## A search among crystals of two elements for a prescribed volume per atom

Which of 12 crystals of two elements has a volume per atom of 22.218 Å³, within 0.600 Å³? To answer this, the volume per atom is calculated candidate by candidate at the LDA level using CP2K 2026.2.

The mean atomic mass, already known for every candidate, is listed below.

| candidate | structure | mean atomic mass (u) |
|---|---|---|
| GeSn | Amm2 | 95.7 |
| Al2Cu | P-3m1 | 39.2 |
| ZrO2 | C2/m | 41.1 |
| GeS | Pnma | 52.3 |
| Si3H | P-3m1 | 21.3 |
| NiAg3 | P4/mmm | 95.6 |
| TiO2 | C222_1 | 26.6 |
| CaGe2 | P6/mmm | 61.8 |
| SiGe | Cm | 50.4 |
| PbBi | WC type | 208.1 |
| In3Te4 | Fd-3m | 122.1 |
| TiAl3 | I4/mmm | 32.2 |

The choice of candidates is guided by the observation, from earlier results for crystals of two elements, that a higher mean atomic mass tends to coincide with a larger volume per atom.

The initial calculation, for NiAg3, returns a volume per atom of 14.678 Å³. As this falls short of the target, a crystal with a higher mean atomic mass is chosen next: In3Te4, with 122.1 u, which gives 33.047 Å³. The last two results, joined by a straight line, point to a mean atomic mass of about 106.5 u. Among the candidates left, GeSn is nearest, with 95.7 u, and gives 22.116 Å³. This crystal therefore meets the criterion of 22.218 Å³, and the search concludes after three runs.